# Searching among crystals that contain tin for a given elastic constant C11

To find an elastic constant C11 of 159.6 GPa, within 9.0 GPa, among 10 crystals that contain tin, we calculate the elastic constant C11 of single candidates in turn, with MACE-MPA-0 in MACE 0.3.16.

We start from values of volume per atom that were already calculated for every candidate:

```
candidate   structure  volume per atom (Å³)
InCuSnBi         P3m1                  26.4
Co2NiSn         F-43m                  13.1
Au2PdSn3        P-3m1                  22.7
Be2GeSnSb4        I-4                  27.2
TiSnPb2O6      P4/mmm                  13.2
ZnSnO3            R-3                  11.9
AlCoRuSn         P4mm                  14.3
TiSn3S8          R-3m                  22.9
SiSn6O8         F-43m                  19.0
SiGe2Sn3         P3m1                  28.0
```

To choose the next candidate, we use a trend seen in earlier results for crystals that contain tin: where the volume per atom is larger, the elastic constant C11 is mostly lower.

Our first candidate, SiGe2Sn3, has an elastic constant C11 of 92.4 GPa. The value lies below the target. Moving to a smaller volume per atom, we calculate TiSn3S8, whose volume per atom is 22.9 Å³, and get 91.1 GPa. The value for TiSn3S8 lies further from the target, which the rule of thumb did not predict. So the volume per atom is not all that matters, and we go on. We fall short of the target, so the next candidate is SiSn6O8, with a smaller volume per atom of 19.0 Å³. Its result is 32.3 GPa. The result for SiSn6O8 moved away from the target, against the rule of thumb, so the volume per atom is not all that counts. We continue the search. Since we are below the target, we choose a crystal with a smaller volume per atom. Co2NiSn, at 13.1 Å³, gives 163.8 GPa. The search is finished, since this crystal comes close enough to 159.6 GPa. It took four runs.